**Which of the crystals of space group P4/mmm has the wanted Debye temperature**

Problem: which of 12 crystals of space group P4/mmm has a Debye temperature of 429 K, within 7 K? I calculate the Debye temperature with EAM in LAMMPS, one candidate at a time.

From earlier calculations, the candidates have the following mean nearest-neighbour distances.

| candidate | mean nearest-neighbour distance (Å) |
|---|---|
| FeNi6Pt | 2.489 |
| Ta5Mo3 | 2.791 |
| TiFe2Mo | 2.605 |
| AgAu | 2.835 |
| FeCo2Ni | 2.511 |
| NiAg3 | 2.747 |
| TaCo6Mo | 2.583 |
| AlCuPt6 | 2.707 |
| CoMo3 | 2.684 |
| TaMo2 | 2.762 |
| Co5NiCu2 | 2.497 |
| Co7Pd6Pt | 2.632 |

Among crystals of space group P4/mmm, a larger mean nearest-neighbour distance has mostly gone with a lower Debye temperature in earlier results, and this guides my choice.

I start with Ta5Mo3, whose Debye temperature comes out as 306 K. The result is below the target. Next I try TiFe2Mo, whose mean nearest-neighbour distance is smaller (2.605 Å), and obtain 435 K. This is the crystal I was looking for, found after two runs.